The task was to identify which of 11 crystals of space group Cmcm that contain oxygen has a maximum atomic spin moment of 2.9 μB within 0.1 μB. The maximum atomic spin moment was computed successively for individual candidates with r2SCAN in VASP.

As a starting point, the table below lists the mean nearest-neighbour distance of each candidate as obtained in earlier calculations.

```
candidate,mean nearest-neighbour distance (Å)
TaFeO4,1.8686
VNiO3,1.8216
VZnO3,1.8218
VCdO3,1.8675
MnSO4,1.5770
CrPO4,1.5992
CaVO3,1.8929
VMnCuO4,1.8233
NbCrO4,1.8655
MnHO2,1.5818
SrNiO2,2.0469
```

Earlier results for crystals of space group Cmcm that contain oxygen show that those with a larger mean nearest-neighbour distance mostly have a smaller maximum atomic spin moment. This trend was used to guide the choice among the candidates.

The calculation for VNiO3, taken first, gives 1.7 μB. As the result falls short of the target, we turned to a crystal with a smaller mean nearest-neighbour distance, namely CrPO4 (1.5992 Å), which yields 2.9 μB. With the tolerance met, this crystal is identified as the one sought.